The aim is to find, among 10 crystals of space group Immm that contain oxygen, a crystal with a formation energy of -1.952 eV/atom within 0.040 eV/atom. Candidates are calculated one after another with PBE+U in VASP 6.6.1. The table lists the volume per atom of each candidate, taken from earlier calculations.

```
candidate    volume per atom (Å³)
NaTi4Co3O12                 10.38
Sr3CoSb2O9                  13.30
SrCaMn4O8                   13.57
MnZn2O3                     10.60
SrCr4CdO8                   13.58
Fe2CoO3                     10.31
Ba3Mn2O5                    17.53
Ba3Gd2WO9                   16.50
Sr2CrCu2O5                  13.09
MnCd2O3                     12.94
```

The choice here is guided by earlier results for crystals of space group Immm that contain oxygen: a larger volume per atom mostly comes with a lower formation energy.

Calculating MnCd2O3 first gives a formation energy of -1.546 eV/atom.

The result lies above the target. The next candidate therefore has a larger volume per atom: SrCr4CdO8, at 13.58 Å³, which gives -2.156 eV/atom.

Next comes Sr3CoSb2O9, whose volume per atom of 13.30 Å³ is closest to the linear estimate of 13.37 Å³. Its result is -2.443 eV/atom.

For Sr3CoSb2O9, the result moved away from the target. This shows that the volume per atom is not the whole story. The search goes on from here. To bring the value up, the search moves to a smaller volume per atom. With 13.09 Å³, Sr2CrCu2O5 is chosen, and it gives -1.964 eV/atom.

At -1.964 eV/atom, Sr2CrCu2O5 is close enough to -1.952 eV/atom, so the search ends here after four runs.